**Selecting from films with (010) faces by electron affinity**

Using PBE+D3 in VASP 6.6.1, the electron affinity is calculated candidate by candidate until one of the 9 films with (010) faces comes within 0.06 eV of 4.58 eV. These calculations start from structures that had already been relaxed with PBEsol.

Each candidate's band gap comes from earlier calculations and is shown in the following table.

| candidate | crystal structure | film | band gap (eV) |
|---|---|---|---|
| Ge2SiN4(010) | P2_1/m | 7.6 Å | 0.973 |
| Zn2CdHgS4(010) | Cm | 9.9 Å | 1.663 |
| Al2B3P5(010) | Cm | 6.8 Å | 0.741 |
| Ga5SbAs4(010) | Imm2 | 10.2 Å | 0.352 |
| SiO2(010) | Cc | 4.4 Å | 5.413 |
| Si2GeN4(010) | P2_1/m | 5.9 Å | 1.617 |
| Al2B2PN3(010) | Cm | 6.7 Å | 1.682 |
| AlGaBP3(010) | Imm2 | 7.2 Å | 0.189 |
| AlGa2Sb3(010) | Imm2 | 13.0 Å | 0.544 |

Guided by earlier results for films with (010) faces, the search assumes that a larger band gap mostly means a smaller electron affinity.

The first candidate is AlGaBP3(010), and its electron affinity comes out as 4.81 eV. That is too high, so a crystal with a larger band gap comes next: Al2B3P5(010), with 0.741 eV. It gives 4.72 eV. Drawing a straight line through the last two points, the target lies near a band gap of 1.600 eV. The closest candidate left is Si2GeN4(010), at 1.617 eV, with a result of 4.58 eV. Here the search is complete. This is the crystal that matches 4.58 eV.